We looked for a minimum direct gap of 1.11 eV, within 0.20 eV, among 10 crystals of space group C2. One candidate at a time was calculated with HSE06@PBE in GPAW. All structures were first relaxed with PBE, a method other than the one used here.

The table below gives the known mean atomic mass for each candidate.

```
candidate    mean atomic mass (u)
HgCdSe2                    117.74
RbAgBi2O4                   84.41
ZrSi2O6                     27.04
AlInHgSe2O2                 76.05
Si3Ge2O10                   25.97
GeO2                        34.88
GaTlTeSe                   120.17
SnO2                        50.24
Sn3Se2O4                    64.23
SiO2                        20.03
```

The search is guided by a trend seen in earlier results for crystals of space group C2. In these, a higher mean atomic mass is mostly accompanied by a smaller minimum direct gap.

1. We started with ZrSi2O6, which gave 7.10 eV.
2. To lower the result, the next candidate needed a higher mean atomic mass. HgCdSe2, with 117.74 u, gave 1.01 eV.

It is therefore the crystal that was looked for. The search required two runs.